Finding the biaxial strain in the (001) plane that gives Sn4Te2SeS (Pm) the wanted mean nearest-neighbour distance

We seek the biaxial strain in the (001) plane at which Sn4Te2SeS (Pm) attains a mean nearest-neighbour distance of 2.7772 Å to within 0.0006 Å, determining it through r2SCAN calculations in GPAW. In practice this question can only be addressed at -0.8, 0, +0.8 and +1.6 %, since these are the only settings at which runs are possible.

The first run, at 0 %, gives 2.7695 Å.

The result so far was too low, and since stretching a crystal usually moves its atoms apart, the next run used +1.6 %, which gave 2.7768 Å.

This lies within the tolerance, and the search ended there.